Finding the pressure that gives Cs2CdSeSO6 (R3m) a chosen density

The aim is a density of 4.973 g/cm³ for Cs2CdSeSO6 (R3m), within 0.040 g/cm³, and the setting to vary is the pressure. Each run is a CHGNet 0.3.0 calculation in the chgnet package. Runs are possible at 0, 1.5, 3 and 4.5 GPa, and at no other settings.

At 0 GPa I obtain 4.653 g/cm³. The value so far is too low. Since pressure raises the density, I move to 1.5 GPa, which gives 4.902 g/cm³. Right direction, too small a step. Moving on to 3 GPa, I find 5.081 g/cm³. The search stops here without success. The results for 1.5 GPa and 3 GPa enclose 4.973 g/cm³, but both fall outside the tolerance. Of the two, 1.5 GPa comes closest with 4.902 g/cm³. A linear estimate between them gives about 2.1 GPa.